**Matching a wanted Fermi velocity in MnFe2 (CdI2 type) by changing the biaxial strain in the (0001) plane**

At what biaxial strain in the (0001) plane does MnFe2 (CdI2 type) reach a Fermi velocity of 3.168 ×10⁵ m/s, to within 0.007 ×10⁵ m/s? I run PBEsol calculations in FLEUR to answer that. These values use structures that I first relax with LDA. The available runs cover -4.5, -3, -1.5 and 0 %, with nothing in between.

The first run, at -1.5 %, gives 3.113 ×10⁵ m/s. The value lies below the target. To find the direction, I add a run at 0 %, which gives 3.061 ×10⁵ m/s.

Drawing a straight line through the last two results, I expect the target near -3.1 %. I run the nearest available setting, -3 %, and get 3.164 ×10⁵ m/s. This lies within the tolerance, so I stop the search.